### Locating a required band gap among crystals that contain barium

Among 13 crystals that contain barium, one is sought whose band gap lies within 0.10 eV of 3.06 eV. Each candidate is calculated in turn with PBE in SIESTA. The candidates and their formation energy, as obtained in earlier calculations, are set out below.

```
candidate   structure  formation energy (eV/atom)
BaZrAl2O6       I-42m                       -2.97
Ba2VBiO6         I4/m                       -2.39
BaFe2SnO6      P4/mmm                       -1.60
Ba2TiSnO6        Amm2                       -2.70
Ba4SnPbO8        P2/m                       -2.25
BaAlPt          P-6m2                       -0.78
BaZrAl2S6       I-42m                       -1.31
Ba4CdHgSn2       R-3m                       -0.68
BaAu2S2        I4/mmm                       -0.70
BaWO4          I4_1/a                       -2.77
BaAg2Se2        P-3m1                       -0.91
BaRu2PbO6    P4_2/mcm                       -1.44
Ba2NbBiO6      P4/mmm                       -2.49
```

Within crystals that contain barium, the formation energy and the band gap have so far tended to move in opposite directions, those with a higher formation energy mostly having a smaller band gap. This informs the selection.

Candidate 1: BaAg2Se2. Result: 0.70 eV. The result falls short of the target. The next candidate therefore has a lower formation energy: Ba2VBiO6 (-2.39 eV/atom), which gives 1.17 eV. Too low. Moving to a lower formation energy, the search takes BaZrAl2O6, whose formation energy is -2.97 eV/atom, and obtains 2.99 eV. This is the crystal that was sought, and the search ends.